The task is to find the strain along [11-20] under uniaxial stress at which AlN (NiAs type) has a minimum direct gap of 4.92 eV, within 0.01 eV. For this, calculations are made with PBEsol in VASP. For this question, the settings at which runs can be carried out are -0.75, 0, +0.75 and +1.5 %, and no others.

At +0.75 %, the first run gives 5.00 eV. The result is too high, but with only one run it is not known which way the setting should be changed. A second run is therefore made at -0.75 %, and 5.11 eV is obtained. The next setting is found with a straight line through the last two runs, which meets the target at about +1.84 %. At +1.5 %, the nearest setting available, a value of 4.92 eV is obtained. The value of 4.92 eV found at +1.5 % lies within the tolerance, so the search is finished after three runs.

For reference, every run made so far is given below, in order.

| strain (%) | minimum direct gap (eV) |
|---|---|
| 0.75 | 5.00 |
| -0.75 | 5.11 |
| 1.5 | 4.92 |